Target for Mg2SiSnN4 (I-4): a density of 4.371 g/cm³, within 0.010 g/cm³. I vary the biaxial strain in the (100) plane and calculate each setting with MACE-MPA-0+D3(BJ) in MACE. I can only run the calculations at -3, -1.5, 0, +1.5 and +3 %.

I start at 0 %, which gives 4.243 g/cm³. The last result is too low, and stretching a crystal usually lowers its density. I therefore chose -3 % as the next setting. Result: 4.366 g/cm³. This is close enough to 4.371 g/cm³, and the search ends.